Given 11 crystals that contain iodine, we look for one whose maximum zone-centre phonon frequency without LO shift equals 86.52 cm⁻¹ within 5.00 cm⁻¹, calculating candidates one by one with PBE in VASP.

For each candidate, the mean nearest-neighbour distance from earlier calculations is:

| candidate | structure | mean nearest-neighbour distance (Å) |
|---|---|---|
| K4I3Cl | Pm-3m | 3.52 |
| CsTlI2 | P4/mmm | 3.83 |
| Cs3IBr2 | P-6m2 | 3.75 |
| NaLaPI | P4/mmm | 3.02 |
| Sc3C2I | P-3m1 | 2.44 |
| CsNaI2 | P-3m1 | 3.49 |
| Na3I2Br | P-3m1 | 3.16 |
| CsRbICl | R3m | 3.55 |
| Cu2IBr | Pmc2_1 | 2.53 |
| CsCdI2Cl | Pmmm | 3.09 |
| CsRb3I2Br2 | I4/mmm | 3.63 |

The choice is guided by a trend seen in earlier results for crystals that contain iodine: a larger mean nearest-neighbour distance mostly comes with a lower maximum zone-centre phonon frequency without LO shift.

We begin with Na3I2Br and obtain 174.89 cm⁻¹.

This result is too high. A crystal with a larger mean nearest-neighbour distance is tried next. That is CsNaI2, with a mean nearest-neighbour distance of 3.49 Å. It gives 131.44 cm⁻¹.

The line through the two most recent results reaches the target near a mean nearest-neighbour distance of 3.83 Å. We take CsTlI2 (3.83 Å) and obtain 70.91 cm⁻¹.

A straight line through the last two results puts the target at a mean nearest-neighbour distance of about 3.74 Å. Of the remaining candidates, Cs3IBr2 comes nearest (3.75 Å). It gives 90.17 cm⁻¹.

The result meets the target of 86.52 cm⁻¹, so this is the crystal that was looked for.